## The band gap of BaO2 (I4/mmm) as a function of strain along [001] under uniaxial stress

The goal is a band gap of 2.163 eV for BaO2 (I4/mmm), within 0.004 eV. We vary the strain along [001] under uniaxial stress and calculate with PBEsol in FLEUR MaX-R8.1. We used structures relaxed with r2SCAN. Calculations are available only at -0.75, 0, +0.75 and +1.5 %.

The first run, at 0 %, gives 2.107 eV. This falls short of the target. A single run gives no direction. At -0.75 %, the result is 2.080 eV.

Drawing a straight line through the last two results points to about +1.56 %. At the nearest setting, +1.5 %, the result is 2.161 eV. The tolerance is met, and the search ends here.